I am looking for a crystal among 10 crystals of space group P2_1 whose volume per atom is 15.327 Å³, give or take 0.300 Å³. Each candidate is calculated separately with PBE in VASP.

Known values of the mean atomic mass for all candidates:

```
candidate   mean atomic mass (u)
Al2GaPN2                      30
Hf2AsClO2                     83
Al2NiRu                       53
ZnTl2I2Cl2                   114
SiPbO4                        50
CsPH2O4                       29
CdAgIrSn                     133
FeNiSi2                       43
HfVO4                         49
Fe2SiGe                       53
```

Among crystals of space group P2_1, a higher mean atomic mass has mostly gone with a larger volume per atom in earlier results, so I chose the next candidate on that basis. For CdAgIrSn, the first candidate, I get 19.264 Å³. The value lies above the target, which points to a lower mean atomic mass. The next candidate is ZnTl2I2Cl2, with 114 u, and it yields 37.628 Å³. The rule of thumb fails for ZnTl2I2Cl2, whose result is further from the target. I note that mean atomic mass is not decisive and go on. Since the result is above the target, I picked a crystal with a lower mean atomic mass: CsPH2O4, at 29 u. It gives 15.505 Å³. That is within tolerance of the target, so this is the crystal the search was for.